# The maximum zone-centre phonon frequency without LO shift of crystals that contain palladium and the search for a given value

The question was which of 14 crystals that contain palladium has a maximum zone-centre phonon frequency without LO shift of 453 cm⁻¹, within 30 cm⁻¹. The maximum zone-centre phonon frequency without LO shift had to be calculated with rVV10 in the unnamed code for one candidate at a time. As a starting point, here are the volumes per atom of the candidates from earlier calculations.

| candidate | structure | volume per atom (Å³) |
|---|---|---|
| HfPdS4 | P2/m | 20.874 |
| ZrPdS4 | P2/m | 20.928 |
| PdS2 | Pbca | 19.784 |
| PdSe2 | Pbca | 21.194 |
| PdIClO8 | R3 | 14.810 |
| HfPdTe4 | P2/m | 29.258 |
| PdSeS | P2_1/c | 21.287 |
| PdPtS4O10 | P-1 | 14.724 |
| Nb2PdSe2S4 | C2/m | 20.901 |
| V2Pd3S8 | P-3m1 | 23.004 |
| PdPtTe4O10 | P-1 | 15.256 |
| PdSeS | Pca2_1 | 21.337 |
| TiPdS4 | P2/m | 19.376 |
| PdTe2 | Pa-3 | 25.859 |

For crystals that contain palladium, earlier results indicate that the maximum zone-centre phonon frequency without LO shift is mostly lower where the volume per atom is larger. The choice of candidates followed this. The search began with PdPtTe4O10, which gave 708 cm⁻¹. This value is too high. A larger volume per atom was called for, so I chose PdS2, at 19.784 Å³, which gave 437 cm⁻¹. This is the crystal sought. The search took two runs in total.